Using PBE in the unnamed plane-wave code, we compute the maximum zone-centre phonon frequency without LO shift of 12 crystals of space group R3m one by one until a candidate reaches 699.8 cm⁻¹ within 20.0 cm⁻¹. The table below gives the mean nearest-neighbour distance of every candidate from earlier calculations.

```
candidate  mean nearest-neighbour distance (Å)
MgZnTe2                                   2.71
Cd5Te2S3                                  2.62
Hg5Te2S3                                  2.64
LiZrS2                                    2.62
AlGaPN                                    2.00
AlInP2                                    2.43
InAlN2                                    1.99
InBSbP                                    2.21
GaIn4Sb5                                  2.82
Sn4SeS7                                   2.61
Al5AsP4                                   2.39
Zn5Te2S3                                  2.41
```

The choice of candidates follows a trend seen in earlier results for crystals of space group R3m. In these, a larger mean nearest-neighbour distance usually comes with a lower maximum zone-centre phonon frequency without LO shift.

The search begins with Sn4SeS7, which yields 300.1 cm⁻¹. A smaller mean nearest-neighbour distance should raise the result, so we calculate InAlN2, with 1.99 Å, and find 698.1 cm⁻¹. The value matches the target of 699.8 cm⁻¹ within the tolerance, so this crystal ends the search after two runs.